In this example we ask which of 8 point defects in crystals that contain gallium has a defect formation energy of 2.48 eV, within 0.40 eV. The defect formation energy is calculated for one candidate at a time, using r2SCAN in the unnamed plane-wave code. The following table gives the outward shift of the neighbours for every candidate. These values were obtained in earlier calculations.

| candidate | crystal structure | defect | mean outward shift of neighbours (Å) |
|---|---|---|---|
| AlGaInSb3 | Cm | Ga-on-In antisite, cell of 36 atoms | -0.13 |
| Sc2AlGaN4 | I-4 | Al vacancy, cell of 31 atoms | 0.48 |
| Li3AlGa2O6 | Cm | O vacancy (site 3 of 4), cell of 35 atoms | -0.03 |
| Ga6SbAsP4 | C222 | P-on-Ga antisite (next to 4 P), cell of 48 atoms | 0.06 |
| Ga6Sb3As2P | Cm | Ga vacancy (site 6 of 6), cell of 23 atoms | -0.21 |
| GaInSb2 | R3m | Ga-on-In antisite (site 2 of 2), cell of 32 atoms | -0.12 |
| Ga2In2AsN3 | R3m | N vacancy (next to 1 Ga), cell of 31 atoms | -0.43 |
| Ba2NbGaO6 | P4/mmm | Nb vacancy, cell of 39 atoms | 0.23 |

Earlier results for point defects in crystals that contain gallium show that those with a larger outward shift of the neighbours mostly have a higher defect formation energy. We use this trend to guide our choice. A first calculation is made for the O vacancy in Li3AlGa2O6. The result is 5.47 eV. This is too high, so we next choose a crystal with a smaller outward shift of the neighbours: the Ga vacancy in Ga6Sb3As2P, whose outward shift of the neighbours is -0.21 Å. It gives 2.69 eV. This crystal therefore meets the target of 2.48 eV, and the search is complete. It took two runs.